At which thickness of a film with (100) faces does the density of states near the Fermi level of NiPt (C2/m) reach 1.821 states/eV per atom, within 0.010 states/eV per atom? Calculations with PBE in VASP 6.6.1 answer this. We can run at 4.4, 8.7, 13.1 and 17.4 Å and at no other setting.

At 8.7 Å, the starting value is 1.647 states/eV per atom. The value is too low. With only one point, the direction is unclear, so we try 13.1 Å, which gives 1.616 states/eV per atom.

Since the last step led away from the target, a run at 4.4 Å on the opposite side follows, yielding 1.821 states/eV per atom. After three runs, 4.4 Å gives 1.821 states/eV per atom, which meets the target.